# Finding the pressure that gives BePbF4 (Pnma) a chosen lattice parameter c

For BePbF4 (Pnma), we search for the pressure that brings the lattice parameter c to 6.95 Å, accepting any result within 0.01 Å. All runs use rev-vdW-DF2 in Quantum ESPRESSO 7.5. Runs are available at 0, 0.5, 1 and 2 GPa and at no other settings.

Starting at 0 GPa, we get a result of 7.24 Å. The value obtained so far is too high. Since pressure usually shortens the lattice parameters, the next run uses 1 GPa, which gives 7.08 Å. Fitting a straight line through the last two runs, we expect the target near 1.81 GPa. The closest setting available is 2 GPa, and there the result is 6.95 Å. This is within the tolerance, so the search is complete.